Goal: among 11 crystals that contain magnesium, one with a formation energy of -3.1630 eV/atom, within 0.0800 eV/atom. The formation energy is calculated per candidate with HSE06 in VASP.

Known values of the mean nearest-neighbour distance from earlier calculations are given for all candidates in the table below.

```
candidate            mean nearest-neighbour distance (Å)
MgZnS2 (Pmc2_1)                                   2.3743
Mg2TeS (Cm)                                       2.5465
MgZnGaAgS4 (I-4)                                  2.3481
MgZn2Al3Sb3Te3 (Cm)                               2.6649
MgGeSb2 (I-42d)                                   2.6919
MgAl2O4 (spinel)                                  1.9194
Mg2InAgSe4 (I-42m)                                2.5918
MgVS2 (C2/m)                                      2.5549
Mg5TeSe3S (Cm)                                    2.6355
MgSn2SeS2 (I4/mmm)                                2.6587
Mg5ZnO6 (P-6m2)                                   2.0104
```

Among crystals that contain magnesium, a larger mean nearest-neighbour distance has mostly gone with a higher formation energy in earlier results. The search uses this to choose candidates. The first candidate is Mg5ZnO6. Its formation energy comes out as -2.5819 eV/atom. Since the value is above the target, the next choice is MgAl2O4, whose mean nearest-neighbour distance is smaller at 1.9194 Å. The result is -3.1488 eV/atom. This crystal is the one that was looked for, and the search ends.